Searching crystals of space group I-42m for a target mean nearest-neighbour distance

This section searches 10 crystals of space group I-42m for a mean nearest-neighbour distance of 2.45 Å, with a tolerance of 0.03 Å. Each candidate is calculated in turn with PET-OMat-S using UPET 0.3.1.

The following table gives the known mean atomic mass of every candidate.

\begin{tabular}{lr}
\hline
candidate & mean atomic mass (u) \\
\hline
ZnCdHg2Te4 & 136 \\
LiAg2PS4 & 48 \\
TaCu3Se4 & 86 \\
HfZnGa2N4 & 55 \\
ScTi2AgO6 & 34 \\
HfSn3O8 & 55 \\
MgAl2Se4 & 56 \\
Cr3P & 47 \\
NiCu2SnS4 & 54 \\
CdCu2SnTe4 & 109 \\
\hline
\end{tabular}

For crystals of space group I-42m, earlier results indicate that the mean atomic mass and the mean nearest-neighbour distance mostly rise together: a higher mean atomic mass tends to accompany a larger mean nearest-neighbour distance. The choice of candidates follows this.

The search starts with ZnCdHg2Te4, whose mean nearest-neighbour distance comes out as 2.76 Å. Because the result is too high, CdCu2SnTe4 is calculated next. Its mean atomic mass of 109 u is lower, and it yields 2.67 Å. From a linear estimate, the target corresponds to a mean atomic mass of about 43 u. The search continues with Cr3P, whose mean atomic mass of 47 u is nearest, and obtains 2.29 Å. Because the result is too low, MgAl2Se4 is calculated next. Its mean atomic mass of 56 u is higher, and it yields 2.46 Å. The crystal therefore meets the requirement, and no further candidate is examined.